## Finding the share of Ga replaced by Sn at which AlGa2N3 (Imm2) reaches a set lattice parameter b

Search over share of Ga replaced by Sn for AlGa2N3 (Imm2). Target lattice parameter b: 9.551 Å within 0.010 Å. Each run is a PBEsol calculation in the unnamed code. The choice is limited to 0, 5.56, 10 and 25 %. Runs at other settings are not possible.

At 5.56 %, the first calculation gives 9.514 Å. Below target. With one point the trend is unknown, so 25 % is tried next. Result: 9.731 Å. By a straight line through the last two results, the target lies near 8.9 %. 10 % is the closest setting available. It yields 9.546 Å. The target was 9.551 Å. This result is within the tolerance. No further runs are needed.